### Tuning the minimum direct gap of AlAgS2 (P3m1) by strain along [0001] under uniaxial stress

The question for AlAgS2 (P3m1) is which strain along [0001] under uniaxial stress puts its minimum direct gap at 1.703 eV, allowing 0.010 eV either way. We find out with PBE calculations in CP2K. Calculations were possible only at -0.75, 0, +0.75 and +1.5 %.

Our first run is at 0 %, and it comes out at 1.793 eV. Since the value is too high and one run leaves the direction open, we add a run at +0.75 %, giving 1.707 eV. Since the result now agrees with the target within the tolerance, no further runs are needed.